Setting biaxial strain in the (001) plane for a target density of states near the Fermi level in MnFe (P4/nmm)

Which biaxial strain in the (001) plane gives MnFe (P4/nmm) a density of states near the Fermi level of 1.34 states/eV per atom? The tolerance is 0.01 states/eV per atom. Runs with PBEsol in GPAW 26.7.0 settle this. Each run must use one of the settings -1.5, 0, +0.75 and +1.5 %.

The first run, at 0 %, gives 1.31 states/eV per atom. The target is higher. With one run only, the way to go is unclear. The next run is at +1.5 %. It gives 1.38 states/eV per atom.

Drawing a straight line through the last two results gives about +0.64 %. The closest setting available is +0.75 %. It yields 1.34 states/eV per atom. The result matches the target of 1.34 states/eV per atom within the tolerance. The search stops after three runs.